Target: a volume per atom of 26.11 Å³, within 1.00 Å³. Candidates: 13 crystals of three elements. Each is calculated in turn with PBE in VASP. The mean atomic mass is known for all candidates and is given here.

```
candidate          mean atomic mass (u)
TiBH (Imma)                       19.89
SrSb2H (Pmmm)                     83.04
Al4Ni3Pd (P4/mmm)                 48.80
Mg5CdTe6 (P-4m2)                  83.29
MgSnN (P1)                        52.34
CuAuS3 (P4mm)                     71.34
Sn3PbO4 (I4mm)                    78.42
TiB2N3 (R-3m)                     18.58
CsGaCl2 (P-3m1)                   68.38
ZnCd3Te4 (P4/mmm)                114.13
Cd5HgS6 (P3m1)                    79.58
KNd2Sb3 (R-3m)                   115.48
Ga2SbP3 (P4/mmm)                  59.02
```

In earlier data on crystals of three elements, candidates whose mean atomic mass is higher mostly also have a volume per atom that is larger. The next pick relies on this. CuAuS3 is calculated first. It gives 21.56 Å³. This is too low. The next candidate is Sn3PbO4, whose mean atomic mass is higher, at 78.42 u. It gives 19.67 Å³. Sn3PbO4 goes against the rule of thumb. Its result is further from the target. The mean atomic mass alone does not decide. The search continues. To raise the result, a candidate with a higher mean atomic mass is needed, and Mg5CdTe6 (83.29 u) is calculated next, giving 34.76 Å³. Too high, so the search moves to a lower mean atomic mass. Cd5HgS6 has 79.58 u and gives 26.33 Å³. This crystal meets the target. Done.